This section determines the biaxial strain in the (110) plane that brings the volume per atom of InSb (zinc blende) to 35.235 Å³ within 0.070 Å³. The calculations use r2SCAN in the unnamed code. We can run the calculation only at -1, 0, +1 and +2 %.

We begin at +1 % and obtain 35.695 Å³.

So far the value is too high. Given that stretching a crystal usually gives it more volume, the search turns to 0 %, where the calculation yields 35.219 Å³. This meets the target 35.235 Å³ within the tolerance and ends the search after two runs.